My aim was to find a crystal among 9 crystals that contain phosphorus with a minimum direct gap of 3.28 eV, allowing a deviation of 0.07 eV. Each candidate was calculated separately with HSE06@PBE in GPAW 26.7.0. For the geometry of each crystal I used structures relaxed earlier with PBEsol.

Since the mean atomic mass was already available for all candidates, I collected it in this table.

| candidate | mean atomic mass (u) |
|---|---|
| GaIn3AsP3 (Pmm2) | 72.8 |
| MgGePN (P3m1) | 35.5 |
| NaLi2P (Heusler) | 17.0 |
| Ga6AsP5 (C222) | 54.0 |
| AlGaAsP (Pmc2_1) | 50.7 |
| CdAgPO4 (Cmcm) | 45.0 |
| AlGa3P4 (Pmm2) | 45.0 |
| BaMg2P2 (P-3m1) | 49.6 |
| Na6AsPSe8 (P-4) | 54.7 |

I chose the next candidate based on earlier results for crystals that contain phosphorus, where a higher mean atomic mass usually comes with a smaller minimum direct gap.

I started with GaIn3AsP3, which gave 1.16 eV. To bring the result up, I went to MgGePN, which has a lower mean atomic mass (35.5 u). Its result was 2.76 eV. The straight line through the two most recent results meets the target at a mean atomic mass of about 23.4 u. The nearest candidate still left was NaLi2P (17.0 u), which gave 3.26 eV. I took this crystal as the answer, having made three runs.